For Zr4Hf3N7 (C2/m), I searched for the biaxial strain in the (100) plane that gives a mean nearest-neighbour distance of 2.253 Å, within 0.001 Å. The runs used LDA in SIESTA. The runs are limited to 0, +1, +2 and +3 %.

I started at 0 %. That gives 2.235 Å. Right now the value is too low. Since stretching a crystal usually moves its atoms apart, I moved to +2 %. The value there is 2.251 Å. That step went the right way but not far enough. So I went further, to +3 %. It gives 2.257 Å. No setting meets the tolerance. +2 % and +3 % are neighbours, and the target of 2.253 Å falls between their results. Both miss it by too much. The nearest is +2 % at 2.251 Å. Interpolating linearly, the target would be reached near +2.3 %.